Our aim is a lattice parameter c of 5.3648 Å for ZrAlN2 (P-3m1), within 0.0020 Å. The setting to vary is the share of Zr replaced by Hf, and each run is a PET-OMat-S calculation in UPET 0.3.1. Runs can be done at 0, 25, 50, 75 and 100 %, but not at any setting in between or beyond.

The search begins at 50 %, with a result of 5.3743 Å. That is too high, and one run does not show which way to go, so a second run is made at 75 %. It gives 5.3693 Å.

A straight line through the last two runs reaches the target at about 98 %. The nearest available setting is 100 %, which gives 5.3596 Å. We stop here without a hit. The results for 75 % and 100 % bracket 5.3648 Å, and no setting lies between these two. Neither is within the tolerance. The closer one is 75 %, giving 5.3693 Å, and a straight-line estimate puts the target at about 87 %.